Reaching a set minimum direct gap in BN (wurtzite) by varying the biaxial strain in the (10-10) plane

I looked for the biaxial strain in the (10-10) plane at which the minimum direct gap of BN (wurtzite) hits 9.53 eV (tolerance 0.03 eV), using GFN1-xTB in tblite 0.8.0. Runs are only available at 0, +0.5, +1 and +1.5 %.

At +1.5 % the result is 9.06 eV.
+1 % comes next, because the first run sat at the limit of the settings and fell short, leaving only one side. It gives 9.30 eV.
The last two runs, joined by a straight line, put the target near +0.52 %. The closest available, +0.5 %, gives 9.53 eV.
That is within the tolerance, so the search stops here.